## Finding the pressure that gives YCd3 (Fm-3m) the wanted maximum zone-centre phonon frequency without LO shift

This entry tracks the search for the pressure that brings the maximum zone-centre phonon frequency without LO shift of YCd3 (Fm-3m) to 156.8 cm⁻¹, within 0.8 cm⁻¹, using optB88-vdW calculations in CP2K 2026.2. Runs exist for 0, 1, 2, 3 and 4 GPa and for no other settings.

We start at 0 GPa, which gives 145.9 cm⁻¹.

At the end of the range, the first run gave a value that is too low. That leaves settings on one side only. Next is 1 GPa, which gives 150.6 cm⁻¹.

Going by a straight line through the last two runs, the target should be at about 2.3 GPa. Running at the nearest setting, 2 GPa, gives 155.1 cm⁻¹.

That moved toward the target but fell short, so we continue to 4 GPa and get 163.2 cm⁻¹.

Somewhere between 2 GPa and 4 GPa the target is reached. A run at 3 GPa, in that range, gives 159.2 cm⁻¹.

Between the neighbouring settings 2 GPa and 3 GPa the result passes the target of 156.8 cm⁻¹, but both miss it by more than the tolerance. So no setting fits. The closest one is 2 GPa, with 155.1 cm⁻¹, and a straight line between the two results crosses the target at about 2.4 GPa.